The target is a band gap of 1.9 eV, within 0.1 eV. There are 15 crystals of space group Pm that contain nitrogen to choose from. Candidates are calculated one by one, using PBE in CP2K. For each candidate, the mean atomic mass is known in advance. It is shown below.

```json
[
  {"candidate": "Ga2InBN4", "mean atomic mass (u)": 40.1},
  {"candidate": "Ga3In4BN8", "mean atomic mass (u)": 49.5},
  {"candidate": "Al5InN6", "mean atomic mass (u)": 27.8},
  {"candidate": "Sc4Ga3BN8", "mean atomic mass (u)": 32.0},
  {"candidate": "AlGaAsN", "mean atomic mass (u)": 46.4},
  {"candidate": "ScAlGa2N4", "mean atomic mass (u)": 33.4},
  {"candidate": "Zr3Si3N8", "mean atomic mass (u)": 33.6},
  {"candidate": "ZrTa2CN2", "mean atomic mass (u)": 82.2},
  {"candidate": "Ga5InN6", "mean atomic mass (u)": 45.6},
  {"candidate": "Ti4Ru2C3N3", "mean atomic mass (u)": 39.3},
  {"candidate": "Nb3Ga3N8", "mean atomic mass (u)": 42.9},
  {"candidate": "ZrSn2N4", "mean atomic mass (u)": 55.0},
  {"candidate": "YGa2BN4", "mean atomic mass (u)": 36.9},
  {"candidate": "Ga3InN4", "mean atomic mass (u)": 47.5},
  {"candidate": "Ga3SbN4", "mean atomic mass (u)": 48.4}
]
```

Earlier results cover crystals of space group Pm that contain nitrogen. In them, the band gap is mostly smaller where the mean atomic mass is higher. This helps decide which candidate to try.

The search begins with YGa2BN4. The band gap is 0.9 eV.

The value is too low. The next crystal, Al5InN6, has a lower mean atomic mass: 27.8 u. It gives 2.3 eV.

The last two results define a straight line. That line meets the target at a mean atomic mass near 30.4 u. So Sc4Ga3BN8 is next, at 32.0 u. It yields 1.9 eV.

That is close enough to 1.9 eV. So this crystal is the answer. It took three runs.